Finding the biaxial strain in the (001) plane for a target in-plane stress in Sr2Sb2S3O2 (C2/m)

Calculations with MACE-MPA-0 in MACE are used to find a suitable biaxial strain in the (001) plane for Sr2Sb2S3O2 (C2/m). The target is an in-plane stress of −1.023 GPa. The tolerance is 0.200 GPa. Runs are possible only at the following settings: -2.4, -1.2, +1.2 and +2.4 %.

The first run is at −2.4 %. It gives −2.304 GPa.

The current value is too low. It is known that more stretching needs more tensile stress. The search therefore moves to −1.2 %, which gives −1.087 GPa.

This meets the tolerance. The workflow ends the search.